Out of 12 crystals of space group P3m1, we want the one with an effective electron mass of 0.33 mₑ, within 0.01 mₑ. Candidates are calculated in turn with PBE+D3, using GPAW 26.7.0. Before these calculations, the structures had been relaxed with PBEsol. We already have the minimum direct gap for all candidates from earlier calculations. Here they are.

| candidate | minimum direct gap (eV) |
|---|---|
| Zn4SeS3 | 1.67 |
| ZnSiN2 | 0.77 |
| Zn2TeSe | 0.58 |
| Al4Ga4AsP7 | 1.29 |
| Cd4SeS3 | 0.80 |
| Zn3Hg3SeS5 | 0.45 |
| Zn2Cd2SeS3 | 0.77 |
| Ca2SbCl | 1.47 |
| Al3AsP2 | 2.41 |
| In4AsP3 | 0.36 |
| Mg2ZnCdO4 | 0.95 |
| ZnCd2HgS4 | 0.73 |

Among crystals of space group P3m1, a larger minimum direct gap has mostly gone with a larger effective electron mass in earlier results. That guides which candidate we try. We start with In4AsP3: 0.04 mₑ. Too low. We move to a larger minimum direct gap and take Zn4SeS3, with 1.67 eV, which gives 0.16 mₑ. The result falls short, so we pick Al3AsP2, whose minimum direct gap is larger at 2.41 eV. We get 0.33 mₑ. That matches the target 0.33 mₑ within the tolerance, so this is the crystal we wanted.